Suppose we need a crystal with a maximum zone-centre phonon frequency without LO shift of 98 cm⁻¹, within 9 cm⁻¹, from a set of 16 crystals with the Heusler structure. Calculations with PBEsol in VASP are done for one candidate after another. For each candidate the volume per atom is already known from earlier calculations. These values are collected below.

```
candidate  volume per atom (Å³)
TaNbSi2                    15.3
AgAuPd2                    15.7
ZrCdAg2                    18.4
Ni2RuPb                    14.0
HfBe2Co                    11.3
Zn2AgAu                    15.2
Lu2TlAg                    23.2
LiInAg2                    17.2
MnFe2Si                    10.5
In2CoCu                    15.3
Co2ReSi                    11.7
Mg2CdAg                    18.9
LuPd2Sb                    18.4
HfVMn2                     13.2
Ga2CuIr                    13.6
TiGaAu2                    16.3
```

Earlier results for crystals with the Heusler structure show that those with a larger volume per atom mostly have a lower maximum zone-centre phonon frequency without LO shift. This guides the choice of the next candidate. A first calculation for Ni2RuPb yields a maximum zone-centre phonon frequency without LO shift of 178 cm⁻¹. The result is too high. Following the rule of thumb, we pick TiGaAu2, which has a larger volume per atom of 16.3 Å³, and obtain 163 cm⁻¹. The value lies above the target, so the next candidate should have a larger volume per atom. We choose ZrCdAg2 (18.4 Å³) and obtain 171 cm⁻¹. With ZrCdAg2 the result moved away from the target, so the volume per atom does not account for everything. Since the result is too high, we move to Mg2CdAg, whose volume per atom of 18.9 Å³ is larger. Its result is 225 cm⁻¹. The result for Mg2CdAg moved away from the target, against the rule of thumb, so the volume per atom is evidently not all that matters. Being above the target, this points to a larger volume per atom, so we try Lu2TlAg at 23.2 Å³. It yields 103 cm⁻¹. That settles the search: this crystal is the one that was looked for.